# Matching the density of MgO (Pm-3n) to a goal through the share of Mg replaced by Zn

At what share of Mg replaced by Zn does the density of MgO (Pm-3n) come to 3.9 g/cm³, within 0.1 g/cm³? Calculations with rigid-ion Morse in LAMMPS answer this. The available settings are limited to 0, 16.7, 66.7, 83.3 and 100 %.

At 0 %, the first calculation yields 2.2 g/cm³.

The first run already used a setting at one end of the range, and its result came out too low. That leaves only the settings on one side, so the next run uses 16.7 %, which gives 2.6 g/cm³.

A linear estimate from the last two runs points to about 71 %. The nearest setting we can use is 66.7 %, and it gives 3.9 g/cm³.

This is close enough to the target, and no further runs are needed.